The task is to find which of 8 crystals that contain indium has a Young's modulus of 60.17 GPa, within 2.00 GPa. We calculate the Young's modulus one candidate at a time with PET-MAD-S 1.6 in UPET 0.3.1.

We already know the volume per atom of each candidate from earlier calculations, listed here.

| candidate | structure | volume per atom (Å³) |
|---|---|---|
| Ga2In6Te6SeS | P1 | 27.6 |
| In2CuAg5 | Pmm2 | 17.6 |
| GaIn2BiO6 | R3 | 12.5 |
| LiIn2Rh | Heusler | 16.8 |
| AlIn2Sb2P | P3m1 | 29.8 |
| In6SbAs3P2 | Cm | 28.5 |
| Al3InSb2AsP | Pmm2 | 26.7 |
| InPd2Sb | P-6m2 | 20.3 |

Earlier results for crystals that contain indium show that a larger volume per atom mostly goes with a lower Young's modulus. This guides the choice of the next candidate.

1. The first candidate is Al3InSb2AsP, with a Young's modulus of 77.62 GPa.
2. That is too high, so the next candidate has a larger volume per atom: In6SbAs3P2, at 28.5 Å³. It gives 67.10 GPa.
3. From the last two results, a linear estimate gives a volume per atom of about 29.7 Å³. The closest candidate left is AlIn2Sb2P (29.8 Å³), which gives 60.79 GPa.

This crystal satisfies the target of 60.17 GPa within the tolerance, and the search closes after three runs.